The search seeks, among 12 crystals of three elements, one with a band gap of 1.79 eV to within 0.10 eV, calculating each candidate in turn with PBE in CP2K. The calculations use structures relaxed earlier with PBEsol.

The candidates, with their known mean atomic mass:

```
candidate              mean atomic mass (u)
SrTiO3 (P6_3/mmc)                      36.7
HfNiSn (half-Heusler)                 118.6
Ga3P2N (Imm2)                          47.5
La2PtSi6 (Amm2)                        71.3
Li2MnO2 (P-3m1)                        20.2
MgHf2O5 (Cmcm)                         57.7
CuRhO2 (R-3m)                          49.6
MgGeN2 (Pna2_1)                        31.2
CdRuAs2 (R3m)                          90.8
BaHf3O6 (R32)                          76.9
Ti4Co7Si6 (Im-3m)                      45.4
Al2CoW (P4/mmm)                        74.2
```

Earlier results for crystals of three elements show that those with a higher mean atomic mass mostly have a smaller band gap, which guides the choice of candidates. For La2PtSi6, the first candidate, the band gap comes out as 0.00 eV. To raise the result, SrTiO3, with a lower mean atomic mass of 36.7 u, is calculated next: 1.81 eV. SrTiO3 meets the target of 1.79 eV with 1.81 eV, after two runs.